## Finding the biaxial strain in the (0001) plane that gives AlGaInN3 (P3m1) a chosen mean nearest-neighbour distance

We want the mean nearest-neighbour distance of AlGaInN3 (P3m1) to come to 1.941 Å, within 0.001 Å, and ask which biaxial strain in the (0001) plane achieves this. The answer comes from LAK calculations in VASP 6.6.1. Only the settings -2.4, -1.6, -0.8 and 0 % are open to calculation, and no values in between can be tried.

We begin at 0 % and obtain 1.955 Å.

So far the value is too high. Physics gives a clear hint here: stretching a crystal usually moves its atoms apart. Following that hint, we move to -1.6 % and obtain 1.946 Å.

A linear estimate from the last two runs puts the target near -2.49 %. The nearest setting we can use is -2.4 %, and it gives 1.941 Å.

This meets the tolerance, and no further runs are needed.

The table below lists all runs described above, in the order in which they were carried out.

| strain (%) | mean nearest-neighbour distance (Å) |
|---|---|
| 0 | 1.955 |
| -1.6 | 1.946 |
| -2.4 | 1.941 |